**Searching crystals of three elements for a set minimum direct gap**

The task was to find, among 10 crystals of three elements, one whose minimum direct gap was 2.8 eV within 0.1 eV. Candidates were calculated one at a time with DSH in the unnamed plane-wave code. The geometries used here came from an earlier relaxation with r2SCAN. Below is the mean atomic mass of each candidate, which was known before the search.

```
candidate,structure,mean atomic mass (u)
CrBiO3,R3c,61.8
BiFeO3,R3c,62.6
AlCuO2,P6_3/mmc,30.6
ZnCd3S4,I-42m,66.4
ZnGeO3,R-3,37.2
CdCN2,R-3m,38.1
BeCd3S4,I-42m,59.3
TaCd2N3,C2/m,74.6
AlCuSe2,P6_3/mmc,62.1
Mg2TaN3,C2/m,45.3
```

Among crystals of three elements, earlier results had shown that the minimum direct gap was mostly smaller where the mean atomic mass was higher. We used this to pick candidates.

The minimum direct gap of TaCd2N3, the first candidate, was 2.2 eV. This was too low, so the next candidate had a lower mean atomic mass: ZnCd3S4, at 66.4 u. It gave 2.8 eV. It met the target of 2.8 eV, so no further crystals were examined.